The goal is a mean nearest-neighbour distance of 1.8871 Å for SiC (R3m), within 0.0010 Å. We vary the strain along [1-100] under uniaxial stress and calculate with PBE in VASP. Calculations are available only at -1.5, -0.75, 0, +0.75 and +1.5 %.

The search begins at 0 %, with a result of 1.8945 Å. The current result is too high. It is known that stretching a crystal usually moves its atoms apart. The search therefore moves to −0.75 %, which gives 1.8867 Å.

This is within the tolerance of the target, so the search stops. Interpolated, the setting for exactly 1.8871 Å is about −0.712 %.